We searched for the thickness of a film with (110) faces that gave BP (zinc blende) a mean nearest-neighbour distance of 1.9149 Å, within 0.0020 Å. The calculations used PBE in Quantum ESPRESSO. We could run the calculations at 6.4, 11.3, 16.1 and 20.9 Å and at no other settings.

We started at 16.1 Å. The result was 1.9468 Å.
That was too high. One run did not show which way to go, so we tried 20.9 Å. It gave 1.9517 Å.
The last step went the wrong way. We crossed to the other side, to 11.3 Å. It gave 1.9382 Å.
Still short of the target, but in the right direction. We continued to 6.4 Å, which gave 1.9156 Å.
That met the tolerance. The search was over after four runs.